Which of 11 crystals that contain silicon reaches a width of the top valence band of 0.76 eV, within 0.10 eV? To answer this, the width of the top valence band is computed with PBEsol in the unnamed plane-wave code for one candidate at a time.

The table below lists the shortest interatomic distance of each candidate, as known from earlier calculations.

```
candidate,structure,shortest distance (Å)
SiO2,I4/mmm,1.607
SiSe2,Ibam,2.289
SiC,P6_3mc,1.883
SiO2,P3_221,1.619
CdSiP2,chalcopyrite,2.255
SiC,wurtzite,1.883
SiO2,P4_12_12,1.619
SiGe,wurtzite,2.393
SiO2,rutile,1.765
ZnSiP2,chalcopyrite,2.255
Si3N4,Fd-3m,1.776
```

In earlier results for crystals that contain silicon, crystals whose shortest interatomic distance is larger mostly have a width of the top valence band that is larger, which serves as a guide for the selection.

1. The first candidate is SiGe, whose width of the top valence band comes out as 3.48 eV.
2. With the last result too high, Si3N4 is chosen next for its smaller shortest interatomic distance of 1.776 Å. Its calculation gives 0.77 eV.

This crystal is therefore the one the search was looking for, and the search ends after two runs.